The question was at which pressure the volume per atom of Sb (Pm-3m) would reach 29.87 Å³, within 0.04 Å³, and we answered it with PBE calculations in Quantum ESPRESSO 7.5. Only the settings 0, 0.5, 1 and 1.5 GPa are admissible for the calculations.

We opened with a run at 0 GPa. It returned 30.13 Å³. At this point the value was too high. We knew that pressure lowers the volume per atom, so we moved to 1 GPa, which gave 29.59 Å³.

Going by a straight line through the two latest results, the target sat at roughly 0.48 GPa. The closest setting on offer was 0.5 GPa, which came out at 29.85 Å³. That fell inside the tolerance, and we were done after three runs.

For reference, this is every run we made, listed in the order we made them.

```
pressure (GPa)  volume per atom (Å³)
0                              30.13
1                              29.59
0.5                            29.85
```